**A search of crystals of space group I4/mmm for a given Fermi velocity**

Target: a Fermi velocity of 1.9 ×10⁵ m/s, within 0.3 ×10⁵ m/s, among 11 crystals of space group I4/mmm. Method: PBEsol in GPAW, one candidate per run. The following values of mean nearest-neighbour distance come from earlier calculations on the candidates.

```
candidate,mean nearest-neighbour distance (Å)
AgSn2,3.011
InAu2,2.827
Nb2CuRu,2.743
TiSi2,2.615
CdAg2,2.836
GaFe3,2.468
CdHg3,3.149
LiAu3,2.803
Hf2Hg,3.025
NbSi2,2.671
RbN2,1.720
```

In earlier results for crystals of space group I4/mmm, those with a larger mean nearest-neighbour distance mostly also had a higher Fermi velocity. This trend is used to decide which candidate to try next.

Starting with Nb2CuRu, the calculated Fermi velocity is 4.5 ×10⁵ m/s.

The value is too high. We move to a smaller mean nearest-neighbour distance and take GaFe3 (2.468 Å), which gives 1.9 ×10⁵ m/s.

The deviation is within the tolerance. The crystal sought has therefore been found after two runs.